The task is to find, among 11 crystals that contain hafnium, a crystal whose elastic constant C33 is 239.18 GPa within 10.00 GPa. Each candidate is calculated in turn with r2SCAN+rVV10, using VASP. Earlier calculations give the mean nearest-neighbour distance of each candidate:

```
candidate        mean nearest-neighbour distance (Å)
ZrHfSeS3 (P3m1)                               2.5725
HfB2 (P6/mmm)                                 2.0408
HfSeS (P3m1)                                  2.5803
HfSnS4 (P-3m1)                                2.5538
HfSeS (R3m)                                   2.5995
ZrHfO4 (I-4m2)                                2.0591
HfSnSe4 (P-3m1)                               2.6894
HfSiC2 (P-4m2)                                1.9926
Hf2Se3S (P-3m1)                               2.6133
Hf2Se3S (P3m1)                                2.6232
Hf2Pd (I4/mmm)                                2.8608
```

Guide for the search: in earlier results for crystals that contain hafnium, a larger mean nearest-neighbour distance mostly came with a lower elastic constant C33. The first candidate is HfSeS (P3m1), with an elastic constant C33 of 36.60 GPa. Below the target: the next choice is ZrHfO4, with a smaller mean nearest-neighbour distance of 2.0591 Å, giving 235.84 GPa. This is the crystal sought. It was found after two runs.